# The density of Nb4MnS8 (P6_3/mmc) as we varied the strain along [0001] under uniaxial stress

We used the unnamed code with PBEsol to work out which strain along [0001] under uniaxial stress gave Nb4MnS8 (P6_3/mmc) a density of 5.165 g/cm³, allowing 0.009 g/cm³ either way. Only the settings -3, -2, -1 and 0 % are admissible for the calculations.

Our first try was at −2 %, which came out at 5.190 g/cm³. At this point the value was too high. We knew that stretching a crystal usually lowers its density, so we moved to 0 %, which gave 5.102 g/cm³.

Going by a straight line through the two latest results, the target sat at roughly −1.4 %. The closest setting on offer was −1 %, which came out at 5.144 g/cm³. The target, 5.165 g/cm³, fell between the results for −2 % and −1 %, two settings right next to each other. Neither result was close enough, so the search stopped there. The best we had was −1 %, at 5.144 g/cm³. Interpolating linearly, we estimated that the target lay at about −1.5 %.